Runs with vdW-DF-cx in SIESTA determine at which strain along [100] under uniaxial stress the density of states near the Fermi level of HfNb3O8 (Pmmm) comes to 0.416 states/eV per atom, within 0.005 states/eV per atom. The crystal structures were relaxed beforehand with r2SCAN. Runs can be made at -2, -1, 0, +1 and +2 % and at no other settings.

We start at 0 % and obtain 0.460 states/eV per atom.

The value is too high. With a single run the direction is unclear, so a second run is made at +1 %. It gives 0.487 states/eV per atom.

A straight line through the last two runs reaches the target at about -1.6 %. The nearest available setting, -2 %, gives 0.413 states/eV per atom.

This is within tolerance of the target, 0.416 states/eV per atom, and the search ends after three runs.